## Finding the share of F replaced by Cl that gives BaF2 (fluorite) a chosen density

We want to know at which share of F replaced by Cl the density of BaF2 (fluorite) reaches 3.77 g/cm³, within 0.05 g/cm³. We answer this with PBEsol calculations in Quantum ESPRESSO. Runs are available at 0, 25, 62.5, 75 and 100 % and at no other settings.

The search opens with a run at 100 %, which gives 3.64 g/cm³.

With the starting setting at the edge of what is available and its result below the target, the search can only proceed in one direction. It moves to 62.5 %, where the calculation returns 3.90 g/cm³.

From the last two results, a linear estimate places the target at roughly 81 %. The run at 75 %, the nearest available setting, yields 3.78 g/cm³.

That is within the tolerance, and the search stops here, after three runs in total.